Suppose we want the mean nearest-neighbour distance of Sr2ZrSnO6 (I4/m) to be 2.1869 Å, give or take 0.0010 Å. What strain along [001] under uniaxial stress is needed? Calculations with MACE-MPA-0, using MACE, will tell us. Only the following settings are available for the runs: -1.6, -0.8, 0, +0.8 and +1.6 %.

At 0 %, the first run comes out at 2.1936 Å.

So far the value is too high. Since stretching a crystal usually moves its atoms apart, the next setting to try is -0.8 %, which gives 2.1867 Å.

This lies within the tolerance, so the search is finished after two runs.

Interpolating between the runs we have made, exactly 2.1869 Å corresponds to about -0.777 %.